Picking out a crystal of wanted minimum direct gap from crystals of four elements

Which of 13 crystals of four elements has a minimum direct gap of 1.528 eV, within 0.070 eV? We calculate the minimum direct gap one candidate at a time with revTPSS in VASP.

Earlier calculations give the volume per atom of each candidate, listed below.

```
candidate,structure,volume per atom (Å³)
LuYAl2O6,Fm-3m,9.913
SrCaSn2O6,Fm-3m,13.404
LaBi2ClO4,P4/mmm,17.704
Cs2Tl2Br3Cl3,Fmm2,38.137
YSc3In4N8,P3m1,15.482
Ga3In3WO12,R3,11.498
BaTi2PbO6,I4mm,12.622
MgGaInO4,R3m,11.851
Sr3Zr2HfO9,P4/mmm,14.252
CsSnI2Cl,Pmmm,42.832
CdPbTeSe,P3m1,36.585
Rb2TaNbO6,Fm-3m,13.305
Li2SnTeO6,R3,10.498
```

Among crystals of four elements, a larger volume per atom has mostly gone with a smaller minimum direct gap in earlier results, and the search uses this as a guide.

Starting from Cs2Tl2Br3Cl3, the calculated minimum direct gap is 1.381 eV. Since the result falls short, the next pick has a smaller volume per atom: LaBi2ClO4 at 17.704 Å³, yielding 1.559 eV. The search is therefore over: this crystal meets 1.528 eV.